The question is this. At what pressure does the mean nearest-neighbour distance of SrTiO3 (cubic perovskite) reach 2.0644 Å, within 0.0060 Å? We answer it with PBEsol calculations in GPAW. Runs are only possible at 0, 5, 10 and 20 GPa.

A first calculation at 0 GPa gives 2.1109 Å. The current value is too high. It is known that pressure usually brings the atoms closer together. This points towards 10 GPa, which gives 2.0772 Å. We have not gone far enough. The next run is at 20 GPa, a step further on. It returns 2.0496 Å. The target of 2.0644 Å lies between the results for 10 GPa and 20 GPa. These are neighbouring settings. Neither result is within the tolerance. The closest is 10 GPa, at 2.0772 Å. A straight line between the two reaches the target at about 14.6 GPa.